Pressure as a route to a target minimum direct gap in BaSrZr2O6 (Fm-3m)

The question is at which pressure the minimum direct gap of BaSrZr2O6 (Fm-3m) reaches 3.32 eV, within 0.01 eV. Calculations with PBEsol in Quantum ESPRESSO answer it. Calculations are available only at 0, 4, 8 and 16 GPa, so the answer must be chosen from these settings.

In the first run, at 0 GPa, the value obtained is 3.23 eV. A value below the target at the extreme first setting leaves only the settings on one side. Of these, 4 GPa comes next and yields 3.28 eV. A linear estimate places the target at about 7.2 GPa. At 8 GPa, the nearest available setting, the result is 3.32 eV. The search thus ends at 8 GPa, with 3.32 eV after three runs.

For reference, the runs described above are listed below in the order of execution.

\begin{tabular}{lr}
\hline
pressure (GPa) & minimum direct gap (eV) \\
\hline
0 & 3.23 \\
4 & 3.28 \\
8 & 3.32 \\
\hline
\end{tabular}